For NiPt (WC type), the strain along [0001] under uniaxial stress is varied until the density reaches 15.50 g/cm³ within 0.01 g/cm³. Each run is a PET-OMat-S calculation in UPET 0.3.1. No values are stored for settings other than 0, +1.2, +2.4 and +3.6 %.

First, at +3.6 %: 15.32 g/cm³. The value so far is too low. Since stretching a crystal usually lowers its density, the next run uses +2.4 %, which gives 15.41 g/cm³.

Drawing a straight line through the last two results puts the target near +1.2 %. The closest setting on offer, +1.2 %, gives 15.50 g/cm³. This is within the tolerance, so the search ends here.